### The biaxial strain in the (001) plane needed for a chosen mean nearest-neighbour distance in C (diamond)

Target: a mean nearest-neighbour distance of 1.5339 Å for C (diamond), with a tolerance of 0.0010 Å. We vary the biaxial strain in the (001) plane and calculate each case with MACE-MPA-0 in MACE. The available runs are at -3, -2, -1 and 0 % only.

We start at 0 % and get 1.5493 Å.
We are too high at the moment. We know that stretching a crystal usually moves its atoms apart. That points to -1 %, which gives 1.5414 Å.
Drawing a line through the last two points puts the target near -1.9 %. We take -2 %, the closest option, and get 1.5340 Å.
This is close enough to 1.5339 Å, within the tolerance. The search ends after three runs.